The task is to find, among 11 crystals of space group Fm-3m, a crystal with a volume per atom of 16.73 Å³ within 0.10 Å³. We use r2SCAN+D3(BJ)-ATM in the unnamed plane-wave code and treat the candidates one by one.

Each candidate comes with a known mean atomic mass, listed here.

```json
[
  {"candidate": "Sr2ScNbO6", "mean atomic mass (u)": 41},
  {"candidate": "Sr2NbGaO6", "mean atomic mass (u)": 43},
  {"candidate": "Ba2ScTaO6", "mean atomic mass (u)": 60},
  {"candidate": "AlCu7", "mean atomic mass (u)": 59},
  {"candidate": "Sr2HfGeO6", "mean atomic mass (u)": 52},
  {"candidate": "Ba2HfTiO6", "mean atomic mass (u)": 60},
  {"candidate": "Sr2HfSnO6", "mean atomic mass (u)": 57},
  {"candidate": "AlPd7", "mean atomic mass (u)": 96},
  {"candidate": "AlAg7", "mean atomic mass (u)": 98},
  {"candidate": "Sr2HfSiO6", "mean atomic mass (u)": 48},
  {"candidate": "NaLaZr2O6", "mean atomic mass (u)": 44}
]
```

Earlier results for crystals of space group Fm-3m show that those with a higher mean atomic mass mostly have a larger volume per atom. This guides the choice of candidates.

For Sr2HfSnO6, our first candidate, the calculation yields 13.58 Å³. The value lies below the target. We therefore choose AlAg7, with a higher mean atomic mass of 98 u, and obtain 16.77 Å³. With this crystal the search reaches its goal. It takes two runs in all.